### Adjusting the strain along [110] under uniaxial stress to set the mean nearest-neighbour distance of Sr2FeClO3 (P4/nmm)

We sought the strain along [110] under uniaxial stress at which Sr2FeClO3 (P4/nmm) had a mean nearest-neighbour distance of 2.2439 Å, within 0.0002 Å, and answered the question with PBEsol in VASP. Calculations could be performed at -3, -1.5, 0, +1.5 and +3 %, and at these settings alone.

At 0 %, the first calculation yielded 2.2433 Å. The value obtained so far was too low. Since stretching a crystal usually moves its atoms apart, the next run used +1.5 %, which gave 2.2434 Å.

The last step had gone the right way but not far enough, so the next run went further, to +3 %, and gave 2.2439 Å. This result met the target of 2.2439 Å within the tolerance, which ended the search after three runs.

The runs described above are listed in the table below in the order in which they were carried out.

| strain (%) | mean nearest-neighbour distance (Å) |
|---|---|
| 0 | 2.2433 |
| 1.5 | 2.2434 |
| 3 | 2.2439 |